This search looks for the biaxial strain in the (001) plane that gives SnSiO4 (Pc) a density of 3.85 g/cm³, within 0.01 g/cm³. Each run is a calculation with PBEsol in SIESTA. The calculations could be run only at -2, -1, 0, +1 and +2 %.

The first run, at +1 %, gives 3.79 g/cm³. So far the value is too low. Physics tells us that stretching a crystal usually lowers its density. That points the search toward -1 %. The run there gives 3.91 g/cm³.

Following a straight line through the last two points leads to about 0.0 %. The nearest setting on offer is 0 %, and it yields 3.85 g/cm³. It lies within the tolerance of the target. No further run is needed.